The goal is the share of Ga replaced by Al that brings the volume per atom of Ga2O3 (C2/m) to 10.081 Å³, within 0.050 Å³. We calculate with PBEsol in Quantum ESPRESSO 7.5. Runs exist only at the following settings: 0, 25, 50, 75 and 100 %.

The first run, at 75 %, gives 9.772 Å³.

Since the value is too low and one run gives no direction, the next run goes to 25 %. It returns 10.240 Å³.

Drawing a straight line through the last two results, we expect the target at about 42 %. The run at 50 %, the nearest option, yields 10.105 Å³.

This lies within the tolerance, so the search stops.